# The Young's modulus of crystals that contain zirconium and the search for a prescribed value

One of 14 crystals that contain zirconium with a Young's modulus of 192.75 GPa, within a tolerance of 10.00 GPa, is sought. The candidates are calculated in turn with PET-OMat-S, using UPET.

From earlier calculations, the formation energy is known for each of the candidates. The table below gives these values.

```
candidate,structure,formation energy (eV/atom)
ZrNbMoC2,R3m,-0.505
ZrHfNbCN2,P4/mmm,-1.295
ZrHf2N2,R3m,-1.504
ScZr2V,Pmm2,0.221
Sc2ZrN3,P-3m1,-1.956
Zr3Hf2N5,I4/mmm,-1.813
ZrTa2Nb2N5,R-3m,-1.104
ZrHf2Al3Ni3,Amm2,-0.647
ZrNb7N8,P2/m,-1.043
ZrTi2NbB8,Cmmm,-0.936
Sr3Zr3Co2Ni2,Cm,0.092
Zr3HfSi6Ge2,C2,-0.523
Zr4TiN5,C2/m,-1.779
Zr4As5P3,Pm,-0.875
```

The choice is guided by a trend seen in earlier results for crystals that contain zirconium: among them, a higher formation energy mostly goes with a lower Young's modulus.

1. As the first candidate, ZrHfNbCN2 is taken. Its Young's modulus comes out as 368.26 GPa.
2. This result is too high, so a crystal with a higher formation energy is taken next: Zr3HfSi6Ge2, with a formation energy of -0.523 eV/atom. It gives 196.95 GPa.

This crystal is therefore the one that was sought, and the search ends.